# Adjusting the volume per atom of Zr2HfNiSi4 (Pm) by varying the biaxial strain in the (010) plane

The task is to find the biaxial strain in the (010) plane at which Zr2HfNiSi4 (Pm) has a volume per atom of 15.87 Å³, allowing a deviation of 0.02 Å³. To do so, we perform calculations with PBEsol in VASP. Only the settings -2.25, -1.5, -0.75 and 0 % are available for the calculations.

We begin at -0.75 % and obtain 16.00 Å³. The value so far is too high. We know that stretching a crystal usually gives it more volume, so the next setting to try is -1.5 %. It gives 15.87 Å³. The value agrees with the target of 15.87 Å³ within the tolerance, which concludes the search after two runs.